Task for Sc2PBr (P4/mmm): tune the pressure until the lattice parameter a hits 4.69 Å, within 0.01 Å. All runs use PET-MAD-S 1.6 in UPET 0.3.1. We can run the calculations only at 0, 4, 8 and 12 GPa.

First run at 12 GPa: 4.60 Å. The value so far is too low. Since pressure usually shortens the lattice parameters, the next run moves to 8 GPa, which gives 4.64 Å.

The linear estimate from the last two runs points to 3.0 GPa. We run at 4 GPa, the closest setting we have, and get 4.69 Å. That is within the tolerance. The search takes three runs in total.

Here are the runs from this entry, in the order they ran.

```
pressure (GPa)  a (Å)
12               4.60
8                4.64
4                4.69
```